The aim was to find, among 10 crystals that contain oxygen, a crystal whose minimum direct gap is 3.85 eV to within 0.10 eV. Each candidate was calculated separately using PBEsol in SIESTA.

From earlier calculations, the formation energy is already available for all candidates:

```
candidate         formation energy (eV/atom)
MgZn5O6 (Cm)                           −1.83
TaAlO4 (Pnc2)                          −3.05
TiSi3O8 (C222)                         −2.79
InCuSi2O6 (R3)                         −2.13
LaAl2BiO6 (R32)                        −2.95
Hf2GeSnO8 (Cmm2)                       −2.59
TaNbO5 (Cmmm)                          −2.70
HfO2 (Pbca)                            −3.69
Cs2IBrO6 (Cm)                          −1.02
CsCuO (Cmcm)                           −1.04
```

Among crystals that contain oxygen, a higher formation energy has generally gone together with a smaller minimum direct gap in earlier results. The selection here is guided accordingly. The calculation for TaNbO5, the first candidate, gives 1.14 eV. The value is too low. Moving to a lower formation energy, the next candidate was HfO2, with −3.69 eV/atom, and it gave 3.81 eV. This crystal is accordingly the one that was being looked for, and no further candidates need to be examined.